Among 13 crystals of space group Imm2 that contain arsenic, one with a band gap of 1.781 eV, within 0.080 eV, is sought. Calculations use HSE06 in VASP, one candidate per run. Before the calculations, each structure was relaxed with PBEsol.

The candidates, with their known mean atomic mass:

| candidate | mean atomic mass (u) |
|---|---|
| In2BSbAs2 | 85.34 |
| Al3Sb2As | 66.56 |
| Ga2In3As2P3 | 72.67 |
| TaNbAs2 | 105.92 |
| AlGa2As3 | 65.20 |
| Al3GaSbAs3 | 62.15 |
| Al3In2As3P2 | 59.73 |
| Al3AsP2 | 36.30 |
| GaB2As3 | 52.68 |
| Al2GaAs3 | 58.08 |
| Al3BiAs2 | 73.30 |
| AlGa2SbAs2 | 73.01 |
| TaCu3As2I2 | 96.90 |

The choice is guided by earlier results for crystals of space group Imm2 that contain arsenic: where the mean atomic mass is higher, the band gap is mostly smaller.

Candidate one, AlGa2SbAs2, yields 1.255 eV. The result is below target. Next is Al2GaAs3, with a lower mean atomic mass of 58.08 u, giving 2.110 eV. The last two results, joined by a straight line, point to a mean atomic mass of about 63.82 u. Next is AlGa2As3 (65.20 u): 1.855 eV. This is close enough to 1.781 eV. The crystal sought has been found after three runs.